Using SevenNet-0 in SevenNet, I searched for the share of Ga replaced by Al at which Ga2TeSeS (Cc) has a lattice parameter a of 10.3118 Å, to within 0.0030 Å. The available runs cover 0, 25, 50, 75 and 100 % and nothing in between.

At 25 % the result is 10.2951 Å. The value is too low. With a single run I cannot tell the direction, so I make a second run at 50 %, which gives 10.2939 Å. Wrong direction. At 0 %, on the other side, the result is 10.3137 Å. That is within the tolerance, so I ended the search here after three runs.